## Search over pressure for a prescribed mean nearest-neighbour distance of Ir (fcc)

We sought the pressure at which the mean nearest-neighbour distance of Ir (fcc) reaches 2.7265 Å, within 0.0020 Å, using PBE calculations in SIESTA. Runs are available at 0, 5, 10 and 15 GPa and at no other settings.

The first run, at 0 GPa, gives 2.7400 Å. Given that pressure usually brings the atoms closer together, and that the value found so far is too high, the search continues at 5 GPa. The result there is 2.7266 Å. This meets the target within the tolerance, and the search is therefore complete.